**Choosing one of the crystals that contain niobium by its minimum direct gap**

In this part I wanted to find out which of 11 crystals that contain niobium has a minimum direct gap of 4.009 eV, within 0.100 eV. I calculated the minimum direct gap for one candidate at a time with r2SCAN in Quantum ESPRESSO 7.5. For the geometry of each crystal I used structures relaxed earlier with PBE.

Since the mean atomic mass was already available for all candidates, I collected it in this table.

| candidate | mean atomic mass (u) |
|---|---|
| NbCuO3 (R-3) | 40.9 |
| NbAlO4 (I4_1/a) | 30.6 |
| NaLiNb2O4 (P-3m1) | 35.0 |
| Nb2O5 (Cmmm) | 38.0 |
| LiNbO3 (R3c) | 29.6 |
| RbNbO3 (cubic perovskite) | 45.3 |
| TaNb3N4 (Pmm2) | 64.5 |
| LiNbMoO6 (R3) | 32.4 |
| NaNbS2 (P6_3/mmc) | 45.0 |
| LiNbO3 (Cmcm) | 29.6 |
| KNbO3 (R3m) | 36.0 |

I chose the next candidate based on earlier results for crystals that contain niobium, where a higher mean atomic mass usually comes with a smaller minimum direct gap. The search started with NbCuO3, whose minimum direct gap turned out to be 1.469 eV. This was too low, so I chose a crystal with a lower mean atomic mass next: LiNbO3 (R3c), whose mean atomic mass is 29.6 u. It gave 4.000 eV. I took this crystal as the answer, having made two runs.